Finding a crystal with a required density of states near the Fermi level among crystals of space group Ama2

We wish to identify which of 8 crystals of space group Ama2 comes within 0.05 states/eV per atom of a density of states near the Fermi level of 0.26 states/eV per atom. Each candidate is calculated separately in GPAW with PBE.

We already know the mean atomic mass of all candidates. It is listed below.

| candidate | mean atomic mass (u) |
|---|---|
| Cu2AuSn | 110.69 |
| Mn2FeGe | 59.59 |
| NbV2Zn | 65.04 |
| Cu2AgSn | 88.42 |
| NbV2Ga | 66.13 |
| NbV2Al | 55.44 |
| Ni2CuSn | 74.91 |
| NbV2In | 77.40 |

Within crystals of space group Ama2, earlier results show that the density of states near the Fermi level is mostly lower when the mean atomic mass is higher. This observation guides the choice that follows.

To begin with, we calculate Ni2CuSn and find a density of states near the Fermi level of 0.62 states/eV per atom. We are above the target, so we look for a higher mean atomic mass. The choice falls on Cu2AgSn, with 88.42 u, which gives 0.28 states/eV per atom. This crystal meets the target within the tolerance, which concludes the search.